The question is which of 9 films that contain tungsten has a surface energy of 3.22 J/m², within 0.09 J/m². We calculate the surface energy with r2SCAN in the unnamed code, one candidate at a time. For each candidate, the mean nearest-neighbour distance is known from previous calculations, as listed below.

| candidate | crystal structure | film | mean nearest-neighbour distance (Å) |
|---|---|---|---|
| TaW(010) | P2/m | 20.4 Å | 2.73 |
| Ir3W(10-10) | P6_3/mmc | 9.5 Å | 2.66 |
| W3Mo(010) | Cmmm | 4.5 Å | 2.59 |
| SrW2O6(010) | C2/m | 17.6 Å | 1.94 |
| Nb2WCN2(010) | Amm2 | 8.8 Å | 2.14 |
| WSiO4(110) | I4_1md | 6.5 Å | 1.71 |
| NiWO4(010) | P2/c | 5.6 Å | 1.81 |
| WMoN(110) | P2/m | 9.9 Å | 2.10 |
| AlWO4(001) | P2_1/c | 10.0 Å | 1.85 |

For films that contain tungsten, previous results suggest that the mean nearest-neighbour distance and the surface energy tend to rise together: a larger mean nearest-neighbour distance mostly means a higher surface energy. The search makes use of this.

For the first candidate, Nb2WCN2(010), the result is 3.08 J/m².

This falls short of the target. A candidate with a larger mean nearest-neighbour distance is needed, and W3Mo(010), with a mean nearest-neighbour distance of 2.59 Å, gives 3.24 J/m².

That matches the target of 3.22 J/m² within the tolerance, and the search ends after two runs.